Here the question is which of 10 films with (11-20) faces gives an electron affinity of 3.68 eV. A deviation of 0.07 eV is allowed. The electron affinity is calculated candidate by candidate, using PW91 in GPAW 26.7.0. The geometries were not relaxed in this step. They had been relaxed with PBEsol before. Each candidate's band gap comes from an earlier calculation. The table gathers these values.

```
candidate         crystal structure    film  band gap (eV)
Zn2TeSe(11-20)                  R3m   8.3 Å            1.8
InAlSb2(11-20)                  R3m   9.0 Å            0.8
Al2GaAsP2(11-20)               P3m1   5.9 Å            0.4
In3AsP2(11-20)                 P3m1  10.5 Å            1.0
AlGaInSb3(11-20)               P3m1   4.4 Å            1.2
Li2HCl(11-20)                  R-3m   5.0 Å            3.4
ZnHgSe2(11-20)                 P3m1   8.3 Å            1.3
AlBN2(11-20)                   P3m1   4.3 Å            1.8
Zn2SeS(11-20)                   R3m   7.8 Å            2.2
AlGaO3(11-20)                   R-3   7.3 Å            2.3
```

The choice is guided by earlier results. In films with (11-20) faces, the band gap and the electron affinity mostly move in opposite directions. A larger band gap points to a smaller electron affinity.

1. The search begins with Li2HCl(11-20). The electron affinity is 1.75 eV.
2. The value is too low. The next crystal, Zn2TeSe(11-20), has a smaller band gap: 1.8 eV. It gives 3.67 eV.

This crystal meets the target of 3.68 eV. The search is complete.